## Which of the crystals of space group Pm reaches the wanted density

Out of 14 crystals of space group Pm, one with a density of 4.61 g/cm³ is sought, within 0.30 g/cm³. Each candidate is calculated in turn with PBE in Quantum ESPRESSO. The mean atomic mass of every candidate is known beforehand:

| candidate | mean atomic mass (u) |
|---|---|
| Ni2PtRuSi4 | 65.7 |
| AlIn2AsN4 | 48.4 |
| PdPt2IrSi4 | 100.1 |
| Ti2Ni3PtSi2 | 65.4 |
| Ga2In2Sb2AsP | 89.8 |
| NiPt2IrSi4 | 94.2 |
| GeSn2C3N8 | 32.7 |
| MgZn3O4 | 35.6 |
| AlGa2InSb4 | 96.0 |
| AlGa3As2P2 | 56.0 |
| Ti2V2CN | 37.3 |
| YGaH2O4 | 28.1 |
| Al4SbAs2P | 51.3 |
| Al2RhRu | 64.5 |

Previous results for crystals of space group Pm suggest a link: a higher mean atomic mass mostly comes with a higher density. The choice of candidates follows this.

1. For a start, Ga2In2Sb2AsP is taken. Its density is 5.15 g/cm³.
2. Since the value is too high, Ni2PtRuSi4 is chosen next for its lower mean atomic mass, 65.7 u. It gives 8.13 g/cm³.
3. For Ni2PtRuSi4 the value went the wrong way, contrary to the rule of thumb. The mean atomic mass alone does not decide the outcome, and the search continues. Since the value is too high, GeSn2C3N8 is chosen next for its lower mean atomic mass, 32.7 u. It gives 5.30 g/cm³.
4. The result is above the target. A crystal with a lower mean atomic mass is next, YGaH2O4 at 28.1 u, and it gives 4.68 g/cm³.

This crystal meets the target, which ends the search after four runs.